Here's the question: at which pressure does the density of Ti3NbSi2Ge2 (Pmmm) reach 6.2 g/cm³, to within 0.1 g/cm³? We answer it with r2SCAN calculations in GPAW. Our options for the calculation are 0, 4, 8 and 16 GPa. Any answer has to be one of these.

First we try 4 GPa, which gives 6.0 g/cm³.

Here is the reasoning. The value is too low, and pressure raises the density. Following that, we pick 8 GPa and get 6.2 g/cm³. So we are within the tolerance of the target and can stop here.